Zr2HfTiO8 (Immm): which biaxial strain in the (001) plane gives a mean nearest-neighbour distance of 2.035 Å, to within 0.002 Å? Calculations with PBEsol in VASP should answer this. The available settings are -1.6, -0.8, 0, +0.8 and +1.6 %. No runs are possible between or beyond them.

First run at +0.8 %: 2.024 Å. The result is too low, and stretching a crystal usually moves its atoms apart. Moved to +1.6 % accordingly, which gives 2.036 Å. That meets the target of 2.035 Å within tolerance. No further runs needed.